Matching a wanted Young's modulus among crystals of space group Fm-3m that contain carbon

The task is to find, among 10 crystals of space group Fm-3m that contain carbon, one with a Young's modulus of 198 GPa within 4 GPa. The Young's modulus is calculated with MACE-MPA-0 in MACE, candidate by candidate. Known mean nearest-neighbour distance of the candidates, from earlier calculations:

```
candidate  mean nearest-neighbour distance (Å)
ZnFe6HgC2                               2.0778
Mg2Sc6C                                 2.4867
Co8CN                                   1.9896
Mn8CN                                   2.0214
Ti6AlSnC2                               2.2658
Nb6AlSnC2                               2.3138
Ni8CN                                   2.0054
Mn6AlGaC2                               2.0859
Zr6AlSnC2                               2.4567
Cr6Cu2CN                                2.0500
```

Earlier results for crystals of space group Fm-3m that contain carbon show that those with a larger mean nearest-neighbour distance mostly have a lower Young's modulus. This guides the choice. Starting with Zr6AlSnC2, we obtain a Young's modulus of 168 GPa. The result is below the target, so the next candidate has a smaller mean nearest-neighbour distance. Nb6AlSnC2, at 2.3138 Å, gives 159 GPa. With Nb6AlSnC2, the value moved away from the target despite the guide, so mean nearest-neighbour distance does not account for everything. Further candidates follow. Since the value is too low, we pick Ti6AlSnC2, whose mean nearest-neighbour distance is smaller at 2.2658 Å. The result is 200 GPa. This crystal is therefore the one looked for. Search complete after three runs.